We seek, among 10 crystals of space group R3m that contain sulfur, one whose minimum optical phonon frequency is 38 cm⁻¹ within 2 cm⁻¹, calculating the minimum optical phonon frequency of one candidate at a time with MACE-MPA-0+D3(BJ) in MACE 0.3.16. Already available for all candidates is the mean atomic mass:

| candidate | mean atomic mass (u) |
|---|---|
| Zn4Se3S | 66 |
| WS2 | 83 |
| Sb4Te3S3 | 97 |
| CuSiAsS | 50 |
| CuSiSbS | 61 |
| Cd3Hg2SeS4 | 95 |
| Mg2Pb3SeS4 | 88 |
| MgCdSeS | 62 |
| As4Te3S3 | 78 |
| Bi4Te3S3 | 131 |

Among crystals of space group R3m that contain sulfur, a higher mean atomic mass has mostly gone with a lower minimum optical phonon frequency in earlier results. The choice of candidate follows this trend.

First, WS2. Result: 276 cm⁻¹. Too high. Next candidate, higher in mean atomic mass: Bi4Te3S3 (131 u), with 20 cm⁻¹. Too low. Next candidate, lower in mean atomic mass: Sb4Te3S3 (97 u), with 25 cm⁻¹. Below the target, so the choice moves to a lower mean atomic mass. Cd3Hg2SeS4 (95 u) gives 17 cm⁻¹. Against the rule of thumb, Cd3Hg2SeS4 moved the result away from the target. Mean atomic mass alone does not decide, and the search goes on. Since the last result is too low, the next candidate has a lower mean atomic mass: Mg2Pb3SeS4, at 88 u, giving 37 cm⁻¹. This crystal is the one sought, and the search ends.